**Worked exercise: searching crystals that contain cobalt for a given Debye temperature**

Our target is a Debye temperature of 426.78 K, with a tolerance of 5.00 K. The candidates are 13 crystals that contain cobalt. We compute their Debye temperatures one by one with EAM in LAMMPS. The mean atomic mass of each candidate is already known. It is listed below.

```
candidate           mean atomic mass (u)
CoNi3Pd4 (R3m)                      82.6
CoCu (Amm2)                         61.2
Al8Co3Ni (Pm-3m)                    37.6
CoAg (WC type)                      83.4
CoNi2Pt (R3m)                       92.8
Fe3CoNiPd (Cm)                      65.3
CoPd5 (C2/m)                        98.5
FeCo2Pd (Pmm2)                      70.0
AlFeCo2 (Heusler)                   50.2
Co3Ni2Pd5 (P3m1)                    82.6
Co3NiCu8Ag4 (P3m1)                  73.5
FeCo6Pt (P4/mmm)                    75.6
Co3Ni3Pd2 (Pm)                      70.7
```

Earlier results for crystals that contain cobalt show a trend. Those with a higher mean atomic mass mostly have a lower Debye temperature. We use this to guide the choice.

The first candidate is FeCo2Pd. Its Debye temperature comes out as 325.34 K.

The last result lies below the target. We pick Al8Co3Ni, since its mean atomic mass of 37.6 u is lower. Its result is 428.84 K.

The result agrees with the target 426.78 K within the tolerance. The search ends with this crystal after two runs.